Our task is to find the biaxial strain in the (100) plane for which the density of Mo2S3 (P2_1/m) comes to 5.93 g/cm³, allowing a deviation of 0.02 g/cm³. The calculations are done with PET-OMat-S in UPET 0.3.1. Only a fixed set of settings is available for the runs, namely -2.4, -1.2, 0, +1.2 and +2.4 %.

The first run, at 0 %, gives 5.74 g/cm³.

The result so far is too low. Since stretching a crystal usually lowers its density, the next setting should lie on the side that corrects this, so we ran −1.2 %, which gave 5.83 g/cm³.

A straight line through the last two runs reaches the target at about −2.5 %. The nearest available setting is −2.4 %, which gives 5.93 g/cm³.

The value is within the tolerance, which completes the search after three runs.